## Searching crystals that contain gallium for a chosen maximum zone-centre phonon frequency without LO shift

We looked among 10 crystals that contain gallium for one whose maximum zone-centre phonon frequency without LO shift came to 175.12 cm⁻¹, within 20.00 cm⁻¹, calculating one candidate after another with r2SCAN in the unnamed code.

The mean nearest-neighbour distance of the candidates had been calculated before, and the values appear in the table below.

| candidate | structure | mean nearest-neighbour distance (Å) |
|---|---|---|
| AlGaAg2Se4 | I-4 | 2.4666 |
| BaGa2 | P4/nmm | 2.9463 |
| GaAgO2 | R-3m | 2.0204 |
| GaN | wurtzite | 1.9455 |
| Al2Ga3As5 | R3m | 2.4544 |
| Ga2In3N5 | Imm2 | 2.0154 |
| AlGaIn2P4 | R3m | 2.4113 |
| AlGaAs2N4 | P3m1 | 1.9109 |
| AlGa3InSb5 | R3m | 2.6738 |
| Ga3AlN4 | R3m | 1.9230 |

Previous calculations on crystals that contain gallium had shown a tendency for the maximum zone-centre phonon frequency without LO shift to be lower when the mean nearest-neighbour distance was larger. That tendency guided which candidate came next.

Al2Ga3As5 was calculated first. Its maximum zone-centre phonon frequency without LO shift came to 384.55 cm⁻¹.

With the result too high, the next pick was AlGa3InSb5, whose mean nearest-neighbour distance was larger at 2.6738 Å. It gave 321.65 cm⁻¹.

Too high, and the search moved to a larger mean nearest-neighbour distance, choosing BaGa2 (2.9463 Å), which gave 173.81 cm⁻¹.

This was the crystal in question, since its value lay within the tolerance of the target.